To determine the biaxial strain in the (11-20) plane that gives Ir3Ru4Re (P3m1) a volume per atom of 14.215 Å³ (within 0.020 Å³), I performed calculations with MACE-MPA-0 in MACE 0.3.16. Calculations are available only at the following settings: -3, -2, -1 and 0 %.

The run at -3 %, with which I began, gives 13.722 Å³. The search has so far produced a value that is too low. As stretching a crystal usually gives it more volume, the setting to try next is -1 %. Its result is 14.028 Å³.

A straight line through the last two runs reaches the target at about +0.2 %. The nearest available setting is 0 %, and there I obtain 14.210 Å³. This meets the target of 14.215 Å³ within the tolerance, which concludes the search.